## A longitudinal speed of sound to order: choosing from crystals that contain thorium

I had 12 crystals that contain thorium and wanted one with a longitudinal speed of sound of 4.219 km/s, give or take 0.100 km/s. Using PBEsol in the unnamed code, I calculated the longitudinal speed of sound for one candidate after another. I started from earlier calculations, which provide the mean nearest-neighbour distance of every candidate, as listed below.

```
candidate           mean nearest-neighbour distance (Å)
Th2Cu (I4/mcm)                                    2.971
Th2Pd (I4/mcm)                                    3.025
Th2GaH4 (I4/mcm)                                  2.195
ThSn2O6 (P-31m)                                   2.104
ThLaAg4 (P6/mmm)                                  2.938
Th2AsP (P4/mmm)                                   3.080
Th4As3PTe4 (I-42m)                                3.051
ThRu2Si2 (I4/mmm)                                 2.545
ThSc (P4/mmm)                                     3.351
ThAl8Cu4 (I4/mmm)                                 2.633
Th4AsP3 (Im-3m)                                   3.059
ThAs2 (P4/nmm)                                    2.930
```

To pick the next candidate, I leaned on a pattern seen in earlier results for crystals that contain thorium: where the mean nearest-neighbour distance is larger, the longitudinal speed of sound is mostly lower.

The first candidate is Th4As3PTe4, and its longitudinal speed of sound comes out as 3.938 km/s. Falling short of the target, I turned to a crystal with a smaller mean nearest-neighbour distance, ThLaAg4 at 2.938 Å. It gives 3.367 km/s. The result for ThLaAg4 moved away from the target, against the rule of thumb, so the mean nearest-neighbour distance is not all that counts. I carried on with the search. Since the value is too low, I chose ThAl8Cu4, with a mean nearest-neighbour distance of 2.633 Å, which is smaller. The result is 5.639 km/s. A straight line through the last two results puts the target at a mean nearest-neighbour distance of about 2.824 Å. Of the remaining candidates, ThAs2 comes nearest (2.930 Å), and it gives 4.215 km/s. So this is the crystal the search was meant to find.